The target is an ionisation energy of 6.691 eV for SnSe2 (single layer), to within 0.020 eV. The setting varied is biaxial strain in its plane, and each run uses HSE06@PBE in GPAW. Relaxed structures served as input, obtained beforehand with PBE. The data cover the settings -1.2, 0, +1.2 and +2.4 % and no others.

The search begins at +1.2 %, with a result of 6.607 eV. Since one run cannot show the direction, a second is made at 0 % after this low value. It returns 6.505 eV. Drawing a straight line through the two latest results puts the target near +2.2 %. At +2.4 %, the nearest setting, the result is 6.700 eV. Here the result is close enough to 6.691 eV to fall within the tolerance, which ends the search.